Adjustment of pressure toward a set lattice parameter a for BeO (wurtzite)

The aim was to find the pressure at which the lattice parameter a of BeO (wurtzite) reached 2.627 Å, within 0.003 Å. Calculations with PBEsol in Quantum ESPRESSO 7.5 were used. Runs were possible only at 0, 5, 10 and 20 GPa.

The first run, at 0 GPa, gave 2.695 Å. The value so far was too high. Since pressure usually shortens the lattice parameters, the next run used 5 GPa, which gave 2.675 Å.

From a straight line through the last two points, the target lay at about 17.0 GPa. A run at the nearest available setting, 20 GPa, returned 2.625 Å. This was close enough to 2.627 Å to end the search. In total it took three runs.